Finding the biaxial strain in the (0001) plane that gives Zr2W2C3 (R3m) a chosen volume per atom

For Zr2W2C3 (R3m), the question is which biaxial strain in the (0001) plane gives a volume per atom of 12.606 Å³ within 0.010 Å³. It is answered with r2SCAN calculations, run in the unnamed plane-wave code. The choice is limited to -0.5, 0, +0.5 and +1 %, since these are the only settings at which runs can be made.

Starting at 0 %, the calculation gives 12.685 Å³.

Here the value is too high, and stretching a crystal usually gives it more volume. This points to −0.5 % as the next setting, which yields 12.605 Å³.

This meets the target of 12.606 Å³ within the tolerance, and no further runs are needed.